The aim is to find, among 12 crystals that contain silicon, a crystal with a volume per atom of 10.97 Å³ within 0.50 Å³. Candidates are calculated one after another with optB86b-vdW in VASP 6.6.1. The candidates and their known values of the mean atomic mass are given below.

| candidate | mean atomic mass (u) |
|---|---|
| WSiC2 (P3m1) | 59 |
| Si2Ge (C2/m) | 43 |
| SiGe2Pb (P-4m2) | 95 |
| TiSi2GeN4O2 (P1) | 26 |
| HfNbSi2 (P4/mmm) | 82 |
| SiGe2 (I4_1/amd) | 58 |
| NiSi (Pmmn) | 43 |
| Si2GeSnN4 (I-4) | 38 |
| MoSiGe (P3_212) | 66 |
| SiSn3C4 (P-43m) | 54 |
| SiC (wurtzite) | 20 |
| WMoSi4 (P4/mmm) | 65 |

Among crystals that contain silicon, a higher mean atomic mass mostly goes with a larger volume per atom, according to earlier results. The search uses this to choose the next candidate. First in line is SiGe2Pb, with a calculated value of 26.91 Å³. To bring the value down, the search moves to a lower mean atomic mass. With 26 u, TiSi2GeN4O2 is chosen, and it gives 13.59 Å³. Too high. A lower mean atomic mass should help, so SiC (20 u) comes next and yields 10.46 Å³. The search ends here without a match. From the results so far and the rule that guided the search, the wanted crystal should have a mean atomic mass between 20 u and 26 u, but none of the untried candidates falls in that range. The closest result came from SiC, at 10.46 Å³.